The aim is to find the thickness of a film with (10-10) faces at which the mean nearest-neighbour distance of ZnS (wurtzite) equals 2.242 Å to within 0.002 Å. I use PBEsol calculations carried out with Quantum ESPRESSO. Only the settings 6.6, 9.8, 13.1 and 16.4 Å could be computed, so the answer has to be chosen from among them.

At 9.8 Å, the first calculation yields 2.264 Å. The value so far exceeds the target. To find the right direction, I make a second run at 13.1 Å and find 2.277 Å.

Since the last step went the wrong way, I run at 6.6 Å on the other side and find 2.242 Å. This matches the target of 2.242 Å within the tolerance, so I stopped the search after three runs.